Determination of the strain along [11-20] under uniaxial stress that sets the volume per atom of W3MoSe6S2 (P3m1)

Target: a volume per atom of 19.456 Å³ for W3MoSe6S2 (P3m1), within 0.030 Å³. Variable: strain along [11-20] under uniaxial stress. Method: PET-OMat-S+D3(BJ) in UPET 0.3.1. For this search, runs are limited to -2.4, -1.2, 0, +1.2 and +2.4 %.

At 0 %, the first calculation yields 19.311 Å³.

The current value is too low. Since stretching a crystal usually gives it more volume, the next run moves to +2.4 %, which gives 19.566 Å³.

Fitting a straight line to the last two results puts the target near +1.4 %. The run is made at +1.2 %, the nearest available setting, and gives 19.441 Å³.

This meets the target of 19.456 Å³ within the tolerance, and the search is complete after three runs.

The table below lists all runs described above in the order in which they were carried out.

| strain (%) | volume per atom (Å³) |
|---|---|
| 0 | 19.311 |
| 2.4 | 19.566 |
| 1.2 | 19.441 |